What biaxial strain in the (10-10) plane gives LaYSc2O6 (P-3m1) the density we want?

The question here is which biaxial strain in the (10-10) plane brings the density of LaYSc2O6 (P-3m1) to 4.592 g/cm³, within 0.007 g/cm³. We answer it with MACE-MPA-0 calculations in MACE 0.3.16. The choice is limited to the settings that can actually be calculated, namely 0, +1, +2 and +3 %.

A first calculation at 0 % yields 4.726 g/cm³. The value so far is too high. Since stretching a crystal usually lowers its density, the next setting to try is +1 %, which gives 4.679 g/cm³.

On a straight line through the last two points, the target sits at about +2.9 %. The closest setting available is +3 %, with a result of 4.590 g/cm³. With this result inside the tolerance, the search is complete after three runs.